Adjustment of the biaxial strain in the (110) plane to reach a chosen density for RbBr (rock salt)

The aim here is to find the biaxial strain in the (110) plane at which RbBr (rock salt) has a density of 3.13 g/cm³, within 0.01 g/cm³, using PBE calculations in Quantum ESPRESSO. Runs are possible at -1.5, 0, +1.5 and +3 % and at no other setting.

We start at 0 %, which gives 3.18 g/cm³. At this point the result is too high. It is known that stretching a crystal usually lowers its density, so the search moves to +3 %, obtaining 3.07 g/cm³. Drawing a straight line through the two most recent points suggests about +1.4 %. The closest setting that can be used is +1.5 %, yielding 3.13 g/cm³. The result is close enough to 3.13 g/cm³, and the search stops here after three runs.